**Search among films that contain oxygen for a target work function**

Among 14 films that contain oxygen, we looked for a work function of 2.85 eV to within 0.20 eV, calculating one candidate at a time with PBE in CP2K 2026.2.

From earlier calculations we had the following values of mean nearest-neighbour distance for the candidates.

```
candidate         crystal structure                     film  mean nearest-neighbour distance (Å)
TiIrO4(010)                  P2_1/c                    9.7 Å                                 1.91
Ir2SnO6(001)                      –  10 Å, Sn at the surface                                 1.97
Sr2FeO4(001)                      –  12 Å, Sr at the surface                                 2.11
HfWO4(010)                     Cmmm                   10.5 Å                                 1.99
CaHfTeO2(100)                  I4mm                    5.7 Å                                 2.28
InAgO2(10-10)                  R-3m                    4.8 Å                                 2.08
Ca2CuO3(001)                      –  12 Å, Ca at the surface                                 2.09
La2BiO2(100)                 I4/mmm                    8.2 Å                                 2.49
Ta3W3Se2O10(100)                  –  10 Å, Se at the surface                                 2.07
NbRuO4(010)                    Cmmm                    9.9 Å                                 1.99
SrCaCuO3(001)                     –  12 Å, Sr at the surface                                 2.11
WO2(110)                   P4_2/mnm                    7.0 Å                                 1.95
RuO2(100)                    rutile                    4.5 Å                                 1.91
Ir2SiO6(001)                      –  10 Å, Si at the surface                                 1.80
```

For films that contain oxygen, earlier results indicated that the work function is mostly smaller where the mean nearest-neighbour distance is larger. The choice was guided by this.

For Ir2SiO6(001), the first candidate, the result was 7.03 eV. This was too high, so a crystal with a larger mean nearest-neighbour distance came next: Sr2FeO4(001), whose mean nearest-neighbour distance is 2.11 Å. It gave 2.33 eV. Following a straight line through the last two points, we aimed for a mean nearest-neighbour distance of about 2.08 Å. The nearest remaining crystal, InAgO2(10-10) at 2.08 Å, gave 5.59 eV. The value was above the target. We moved to a larger mean nearest-neighbour distance and took Ca2CuO3(001) (2.09 Å), which gave 2.67 eV. The result was within the tolerance, and the search ended with this crystal.